The task: among 15 crystals that contain gallium, find a crystal with a band gap of 2.28 eV, within 0.07 eV. ABINIT with G0W0@PBE calculates one candidate after another. The crystal structures come from an earlier relaxation with r2SCAN.

The following table shows the mean atomic mass, known in advance for every candidate.

| candidate | mean atomic mass (u) |
|---|---|
| Ga2InAsP2 (P3m1) | 65.19 |
| AlGa2As3 (P3m1) | 65.20 |
| AlGaBN3 (P3m1) | 24.92 |
| Al2GaP3 (P3m1) | 36.10 |
| GaAs (wurtzite) | 72.32 |
| GaN (rock salt) | 41.87 |
| AlGa2Sb3 (P3m1) | 88.62 |
| GaInN2 (P3m1) | 53.14 |
| GaP (wurtzite) | 50.35 |
| GaBP2 (P-4m2) | 35.62 |
| GaInAsP (Pmm2) | 72.61 |
| AlGa2As2P (P3m1) | 57.87 |
| GaAlP2 (P-4m2) | 39.66 |
| GaCuSeS (Pmm2) | 61.08 |
| Ga2CuAgO4 (P-6m2) | 46.86 |

Earlier results for crystals that contain gallium show that those with a higher mean atomic mass mostly have a smaller band gap, and this guides the choice of the next candidate. Starting with AlGa2As2P, we find a band gap of 1.60 eV. The value falls short, so the search moves to a lower mean atomic mass. Ga2CuAgO4, at 46.86 u, returns 1.17 eV. Against the rule of thumb, Ga2CuAgO4 takes us further from the target. The mean atomic mass does not decide the outcome alone. A lower mean atomic mass should raise the value, so we try AlGaBN3 (24.92 u) and find 4.01 eV. From a straight line through the last two results, the target corresponds to a mean atomic mass of about 38.28 u. Of the crystals left, GaAlP2 (39.66 u) fits best and returns 2.27 eV. This value meets the target of 2.28 eV, so the search has found its crystal.